### Finding the biaxial strain in the (0001) plane that gives ZrTiNb2N4 (R3m) a chosen density

At which biaxial strain in the (0001) plane does the density of ZrTiNb2N4 (R3m) come to 7.454 g/cm³, within 0.020 g/cm³? The following runs with PBEsol in Quantum ESPRESSO 7.5 settle this. Runs are limited to -2, -1, 0, +1 and +2 %, and no other setting can be chosen.

The search begins with a run at 0 %, which gives 7.524 g/cm³. So far the result is too high, and stretching a crystal usually lowers its density. The search therefore moves to +2 %, on the side that corrects this, and obtains 7.365 g/cm³.

Fitting a straight line to the last two runs places the target at about +0.9 %. We take +1 %, the nearest available setting, which yields 7.446 g/cm³. This meets the target within the tolerance, and the search is complete after three runs.